### Search for the biaxial strain in the (001) plane that gives Na2PtO2 (Immm) the wanted effective electron mass

For Na2PtO2 (Immm), the biaxial strain in the (001) plane was sought at which the calculated effective electron mass equals 0.853 mₑ within 0.005 mₑ. All runs used PBEsol in FLEUR. All crystal structures were relaxed beforehand with PBE. Only the settings -2.4, -1.2, 0, +1.2 and +2.4 % were accessible in the calculations.

The first run, at +1.2 %, gives 0.878 mₑ. To see which way to move from a value that is too high, the setting is changed to -1.2 %, where the result is 0.839 mₑ. A straight line through the last two runs reaches the target at about -0.3 %. The nearest available setting is 0 %, which gives 0.864 mₑ. For the neighbouring settings -1.2 % and 0 %, the results lie on either side of 0.853 mₑ, yet neither is close enough. The search therefore ends without a match. The nearest result, 0.864 mₑ, belongs to 0 %, and a linear estimate puts the target at about -0.5 %.